# Choice of the biaxial strain in the (001) plane for a wanted Sommerfeld coefficient in CoPd (Pmma)

The task is set for CoPd (Pmma). At which biaxial strain in the (001) plane does its Sommerfeld coefficient come to 38.934 mJ/(K²·mol of atoms), within 0.200 mJ/(K²·mol of atoms)? Calculations with PBEsol+DMFT in w2dynamics 1.1.5 on the bands of Quantum ESPRESSO 7.5 are used to answer this. The crystal structures were relaxed beforehand with PBEsol. This is a different method. The DMFT results are for the paramagnetic state at 600 K. No settings other than -3, -1.5, 0 and +1.5 % can be used for the runs.

The starting point is 0 %. There, 40.309 mJ/(K²·mol of atoms) is found. This result is too high. To find the direction, a second run is needed. At -3 %, it gives 36.078 mJ/(K²·mol of atoms).

A straight line through the last two results points to about -1.0 %. The closest available setting, -1.5 %, gives 38.978 mJ/(K²·mol of atoms). This lies within the tolerance of the target. The search is finished after three runs.